For PtS2 (single layer), the mean nearest-neighbour distance is to be brought to 2.481 Å within 0.006 Å by choosing the share of S replaced by Se. Runs use GFN1-xTB in tblite 0.8.0. The choice is restricted to 0, 25, 50, 75 and 100 %.

First run at 0 %: the result is 2.423 Å.
The first run used the setting at one end of the range, and its value was too low. Only settings on one side remain, so 50 % is next. It gives 2.455 Å.
Drawing a straight line through the last two results puts the target near 91 %. At 100 %, the nearest available, the value is 2.538 Å.
The last two runs, joined by a straight line, point to about 66 %. The run is made at 75 %, the nearest setting, and gives 2.483 Å.
That is within the tolerance, so the search ends here.

Each run is listed below in the order it was done.

\begin{tabular}{lr}
\hline
share replaced (\%) & mean nearest-neighbour distance (Å) \\
\hline
0 & 2.423 \\
50 & 2.455 \\
100 & 2.538 \\
75 & 2.483 \\
\hline
\end{tabular}